For Ga4InP5 (R3m), the pressure giving a volume per atom of 20.975 Å³, within 0.020 Å³, was sought. The runs used SCAN in VASP. Runs were available for 0, 0.5, 1 and 1.5 GPa, and only for these.

A first run was made at 0 GPa. It gave 21.221 Å³. It is known that pressure lowers the volume per atom. With the value too high, 1 GPa was chosen next and gave 20.971 Å³. This lay close enough to 20.975 Å³, and the search was ended after two runs. An interpolation between the runs placed exactly 20.975 Å³ near 0.984 GPa.